# Share of Sn replaced by Ti required for a target formation energy in GeSn3O8 (C2/m)

The target is a formation energy of -2.786 eV/atom for GeSn3O8 (C2/m), within 0.050 eV/atom, and the setting to be found is the share of Sn replaced by Ti. All runs use PBEsol in Quantum ESPRESSO. Only the settings 0, 33.3, 66.7 and 100 % can be used for the calculations.

We start at 33.3 %, which gives -2.035 eV/atom. The result is too high. To see which way to move, a second run is made at 100 %, giving -2.768 eV/atom. This meets the tolerance, and no further runs are needed.